Our aim is to find the pressure at which AlRh (CsCl type) has a volume per atom of 12.946 Å³, within 0.020 Å³. To this end we carry out a series of PBEsol calculations in Quantum ESPRESSO. We should keep in mind that runs are possible only at 0, 1.5, 3 and 6 GPa.

At 0 GPa, the first calculation gives a value of 13.134 Å³. To correct a value that is too high, we use the fact that pressure lowers the volume per atom. It points to 1.5 GPa as the next setting, for which we find 13.043 Å³.

A linear estimate from the last two runs places the target near 3.1 GPa. The nearest setting we can use is 3 GPa, and there the calculation gives 12.956 Å³. The result therefore lies close enough to the target of 12.946 Å³, and we stop after three runs.